Search for a specified effective hole mass among crystals that contain silicon

Which of 14 crystals that contain silicon has an effective hole mass of 0.424 mₑ, to within 0.060 mₑ? To answer this, the effective hole mass is calculated for individual candidates in turn, using r2SCAN in GPAW. For each candidate, the band gap is already known from previous calculations and is listed below.

| candidate | band gap (eV) |
|---|---|
| ZrSi5Ge2C4 (R3) | 0.8 |
| Si8Ge7C (C2) | 0.6 |
| KAlSiO4 (P6_3) | 5.3 |
| SiC (Imm2) | 0.5 |
| TiSi3O8 (P2/m) | 1.6 |
| Si3Ge2Sn (P3m1) | 0.5 |
| Li2HgSiTeSe3 (Cc) | 1.3 |
| Si5Sn (P2_1/m) | 0.4 |
| Zr2SiSnO8 (Imm2) | 3.1 |
| Si2GeSnO8 (Pm) | 3.2 |
| Si5SnN8 (Pm) | 3.6 |
| Si5Sn (I-4m2) | 0.5 |
| Si5Sn (Imm2) | 0.5 |
| CdAg2SiS4 (I-42m) | 1.4 |

Within crystals that contain silicon, earlier results show a larger effective hole mass for most of those with a larger band gap. This serves as a guide in choosing among the candidates.

A first calculation, for Si8Ge7C, gives 0.224 mₑ. To raise the result, the next crystal has a larger band gap: ZrSi5Ge2C4, at 0.8 eV. Its calculation gives 0.414 mₑ. This crystal matches the target of 0.424 mₑ within the tolerance. The search ends after two runs.